# Finding the pressure that gives Te (P3_121) a target lattice parameter a

The target here is a lattice parameter a of 4.30 Å for Te (P3_121), accepted within 0.01 Å. Runs at different values of the pressure are calculated with r2SCAN+D3(BJ) in VASP until one meets it. Runs are available only at the following settings: 0, 0.5, 1, 1.5 and 2 GPa.

The starting point is 1 GPa, and the result there is 4.37 Å. A result that is too high can be corrected with a known relation, namely that pressure usually shortens the lattice parameters. Following it, the search continues at 1.5 GPa, which gives 4.33 Å. A linear estimate from the last two results places the target near 1.88 GPa. The next run is therefore at 2 GPa, the closest setting available, and it gives 4.30 Å. This result is within the tolerance, so the search ends here.

Each run mentioned above is summarised in the table that follows, in the order it was made.

| pressure (GPa) | a (Å) |
|---|---|
| 1 | 4.37 |
| 1.5 | 4.33 |
| 2 | 4.30 |